Biaxial strain in the (010) plane required for a target minimum direct gap in ZrSi5N8 (Pm)

This entry documents a search for the biaxial strain in the (010) plane at which ZrSi5N8 (Pm) attains a minimum direct gap of 2.910 eV (tolerance 0.040 eV), using PBE in VASP 6.6.1. The search is restricted to the computed settings, namely -1.5, 0, +1.5 and +3 %.

The first run, at 0 %, gives 2.692 eV.

This is below the target. Since one run does not show which direction to take, a second run is made at +3 %, giving 2.030 eV.

A linear estimate from the last two results places the target near -1.0 %. The closest setting, -1.5 %, gives 2.924 eV.

The result is close enough to 2.910 eV, so no further runs are needed. The search took three runs.

All of the runs described in this section appear in the table below, ordered as they were performed.

| strain (%) | minimum direct gap (eV) |
|---|---|
| 0 | 2.692 |
| 3 | 2.030 |
| -1.5 | 2.924 |